# Target density for FeSi (P2_13): search over pressure

At which pressure does the density of FeSi (P2_13) come to 6.79 g/cm³, within 0.01 g/cm³? Calculations with LDA in SIESTA 5.4.2 are used to answer this. Runs can be performed at 0, 2, 4, 6 and 8 GPa, and at no other setting.

A first calculation at 0 GPa gives 6.64 g/cm³. It is known that pressure raises the density. As the value was too low, the search moved to 2 GPa, and the result was 6.69 g/cm³. A straight line through the last two runs reaches the target at about 6.0 GPa. The nearest available setting is 6 GPa, which gives 6.79 g/cm³. The result agrees with the target of 6.79 g/cm³ within the tolerance, so no further runs were made.